The aim is to find the biaxial strain in the (001) plane that brings the mean nearest-neighbour distance of CaMgSi2O6 (C2/c) to 1.7203 Å, within 0.0008 Å. We answer this with LDA in VASP. The available settings are limited to -2, -1, 0, +1 and +2 %.

At 0 %, the first calculation yields 1.7248 Å. We know that stretching a crystal usually moves its atoms apart. As the present value is too high, the search continues with -1 % and obtains 1.7198 Å. This value is within the tolerance, which ends the search. Between the runs, exactly 1.7203 Å corresponds to roughly -0.90 %.